**Screening crystals of three elements by bulk modulus**

Target: a bulk modulus of 64.31 GPa, within 0.80 GPa. The candidates are 13 crystals of three elements. Their bulk modulus is calculated one by one with rVV10 in the unnamed plane-wave code. Earlier calculations give the volume per atom of each candidate. The table lists them.

| candidate | structure | volume per atom (Å³) |
|---|---|---|
| SiGeS4 | I4_1/a | 22.0 |
| Sb4TeSe5 | Cm | 29.3 |
| Mo4Te7Se | P3m1 | 25.9 |
| AlSnTe3 | P-31m | 33.3 |
| WMoO6 | Pmn2_1 | 12.9 |
| MoTeSe | Pmn2_1 | 24.9 |
| Ge2BrN | Pmn2_1 | 20.2 |
| Ta3NbS8 | P-3m1 | 20.0 |
| Ge3As2P | C2/m | 23.7 |
| W3Te2S4 | P1 | 21.5 |
| Sc2PbTe4 | R-3m | 32.2 |
| In2Ge2S5 | P-3m1 | 22.8 |
| In2SeS | P6_3mc | 29.1 |

Earlier results for crystals of three elements show a trend. Those with a larger volume per atom mostly have a lower bulk modulus. This guides the choice. The rule applies only to crystals of three elements. Ta3NbS8 is calculated first. Its bulk modulus is 46.96 GPa. The result is too low. Next comes WMoO6, with a smaller volume per atom of 12.9 Å³. Its value is 64.63 GPa. It matches the target of 64.31 GPa. The search stops after two runs.